### Band gap of ScAlGaInO6 (R3) as a function of biaxial strain in the (0001) plane

For ScAlGaInO6 (R3), the biaxial strain in the (0001) plane is sought that gives a band gap of 3.108 eV, with a tolerance of 0.030 eV. All runs use PBEsol in ABINIT. The available settings are limited to -3, -1.5, 0, +1.5 and +3 %, and each run uses one of these.

First setting: −3 %. Result: 3.284 eV.

The first run used an end setting of the range and its result was too high, so only settings on one side remain. The next is 0 %, which gives 3.095 eV. The value is within the tolerance, which ends the search after two runs.